Among 10 crystals that contain indium, one with a maximum zone-centre phonon frequency without LO shift of 408.32 cm⁻¹ to within 20.00 cm⁻¹ was sought. Candidates were calculated one at a time with SevenNet-0 in SevenNet.

The mean nearest-neighbour distance of each candidate, known from earlier calculations, is listed in the following table.

```
candidate    structure  mean nearest-neighbour distance (Å)
GaInCuAgO4        P3m1                               2.0149
GaIn2Cu3Se6      P-4m2                               2.4764
InSb         rock salt                               3.0672
Al2GaIn2P5         R3m                               2.4184
GaIn3H12          R-3m                               1.8570
AlIn2Bi3          P3m1                               2.8991
Ba3InO           Pm-3m                               3.0016
AlIn2AsP2         P3m1                               2.4925
Mg2Al3InO8          Cm                               1.9262
In6AsP5          P-4m2                               2.5852
```

The choice of candidates was guided by earlier results for crystals that contain indium, in which those with a larger mean nearest-neighbour distance mostly show a lower maximum zone-centre phonon frequency without LO shift.

The first candidate is Ba3InO, with a calculated maximum zone-centre phonon frequency without LO shift of 179.23 cm⁻¹. Since the value falls short, a candidate with a smaller mean nearest-neighbour distance comes next. That is AlIn2Bi3 (2.8991 Å), which gives 214.96 cm⁻¹. Next, Al2GaIn2P5 is chosen, since its mean nearest-neighbour distance of 2.4184 Å lies nearest to 2.3444 Å, where a straight line through the last two results meets the target. It gives 407.59 cm⁻¹. Hence this crystal is the one being looked for, and no further candidates need to be examined.